## Finding the biaxial strain in the (0001) plane that gives GdScIn (P6_3/mmc) a chosen density

At which biaxial strain in the (0001) plane does the density of GdScIn (P6_3/mmc) reach 6.76 g/cm³ within 0.02 g/cm³? Determined by calculations with PBEsol in VASP. Calculations can be run at -1.6, -0.8, 0, +0.8 and +1.6 % and at no other settings.

Starting at 0 %, the result is 6.96 g/cm³.

Current value: too high. Because stretching a crystal usually lowers its density, the search moves to +1.6 % and obtains 6.77 g/cm³. The search is complete after two runs, as this result lies within tolerance.